## Which of the crystals that contain lanthanum has the wanted band gap

The search covers 11 crystals that contain lanthanum and seeks a band gap of 4.069 eV, within 0.200 eV. Each step is one MS2 calculation in VASP. All calculations use structures relaxed earlier with r2SCAN.

Known beforehand is the mean atomic mass of every candidate:

| candidate | mean atomic mass (u) |
|---|---|
| LaNi2Sn2 (I4/mmm) | 98.7 |
| LaHfNO2 (Pmma) | 72.7 |
| La2AlInO6 (R-3) | 51.6 |
| NaLaHfSnO6 (I-4) | 55.5 |
| LaYMgO4 (Aem2) | 45.2 |
| La2In3Pt3 (Amm2) | 150.9 |
| LaAuBiSb (Pmm2) | 166.7 |
| LaPd2Ge2 (I4/mmm) | 99.4 |
| LaTeO (Cmce) | 94.2 |
| LaCuS2 (R-3m) | 66.6 |
| LaScTaNbO8 (P2) | 48.8 |

In earlier results for crystals that contain lanthanum, mean atomic masses and band gaps mostly move in opposite directions. A higher mean atomic mass thus suggests a smaller band gap.

Starting with LaTeO, the calculation gives 0.000 eV. The value falls short of the target, so the choice moves to a lower mean atomic mass. LaYMgO4 (45.2 u) gives 4.081 eV. With 4.081 eV, LaYMgO4 meets the target. The search took two runs.